# Screening crystals of space group Cm that contain antimony by minimum direct gap

Which of 8 crystals of space group Cm that contain antimony has a minimum direct gap of 0.4 eV, within 0.1 eV? We calculate the minimum direct gap for one candidate at a time with LAK in VASP 6.6.1. The crystal structures were relaxed with PBE before these calculations.

The following table gives the known mean atomic mass for each candidate.

```
candidate     mean atomic mass (u)
Al2InSbAs2                   73.40
AlGa5Sb5P                    84.61
Al2GaSbAs2                   65.88
Ga3In3Sb5P                   99.45
Ge2BiSbTeSe4                102.16
Al4SbAsP2                    45.82
Al2BSbAs2                    56.06
AlGaIn3Sb5                  105.00
```

For crystals of space group Cm that contain antimony, earlier results link a higher mean atomic mass to a smaller minimum direct gap in most cases. The choice of candidates follows this rule.

The first candidate is Al2BSbAs2. Its minimum direct gap comes out as 0.6 eV. The result exceeds the target. We pick a crystal with a higher mean atomic mass, Al2GaSbAs2 at 65.88 u, and obtain 1.5 eV. Al2GaSbAs2 went the wrong way relative to the target. The mean atomic mass does not tell the whole story, so the search continues. We need a lower value and therefore a higher mean atomic mass. The next candidate, AlGaIn3Sb5 (105.00 u), yields 0.4 eV. This is the crystal the search was looking for.